Among 14 crystals of space group C2/c, we look for one that reaches a mean nearest-neighbour distance of 1.9604 Å, within 0.0400 Å, calculating each candidate with PET-OMat-S in UPET. For every candidate, we already know the mean atomic mass, listed here:

| candidate | mean atomic mass (u) |
|---|---|
| Mg3Ga2N4 | 29.8 |
| ZnP2O6 | 24.8 |
| CaZnSi2O6 | 25.8 |
| YAl2N3 | 30.8 |
| In2AuSb2 | 134.0 |
| CsGaS2 | 66.7 |
| Zr2PtSnS8 | 62.7 |
| V2O5 | 26.0 |
| ZnNiSi2O6 | 27.6 |
| PdP2 | 56.1 |
| Ni4B3 | 38.2 |
| Sr2MnO3 | 46.4 |
| Mg3In2N4 | 39.8 |
| Fe4B3 | 36.5 |

The choice follows a trend from earlier results for crystals of space group C2/c: those with a higher mean atomic mass mostly have a larger mean nearest-neighbour distance.

A first calculation for ZnNiSi2O6 yields 1.7095 Å. Since the value is too low, we choose Sr2MnO3, with a higher mean atomic mass of 46.4 u. The calculation gives 2.1878 Å. A straight line through the last two results puts the target at a mean atomic mass of about 37.5 u. Among the crystals left, Ni4B3 comes nearest with 38.2 u, and it gives 1.9766 Å. That matches the target of 1.9604 Å, and the search stops after three runs.